For CdSiN2 (R3m), the pressure is varied until the lattice parameter c comes to 17.5749 Å within 0.0020 Å, with each run calculated by MACE-MPA-0 in MACE 0.3.16. Runs are possible only at the following settings: 0, 4, 8 and 16 GPa.

Starting at 0 GPa, the calculation gives 17.5911 Å. Our value at this stage is too high, and pressure usually shortens the lattice parameters. The next setting is therefore 8 GPa, with a result of 17.5602 Å. From the last two runs, a straight line puts the target at about 4.2 GPa. Closest to that is 4 GPa, with a result of 17.5743 Å. Being within the tolerance, this result concludes the search.